# Mean nearest-neighbour distance of HfMnGe (P-62m) as a function of thickness of a film with (10-10) faces

For HfMnGe (P-62m), we look for the thickness of a film with (10-10) faces at which the mean nearest-neighbour distance equals 2.5439 Å within a tolerance of 0.0010 Å. The answer is found by running SevenNet-0 calculations in SevenNet at several settings. The settings available for runs are 5.7, 11.3, 17 and 22.6 Å, and each run uses exactly one of them.

The initial run is made at 11.3 Å and gives 2.5595 Å. The value is above the target. Since one run alone does not tell in which direction to go, a second one follows at 5.7 Å, giving 2.5445 Å. This meets the target of 2.5439 Å within the tolerance, and the search stopped after two runs in total.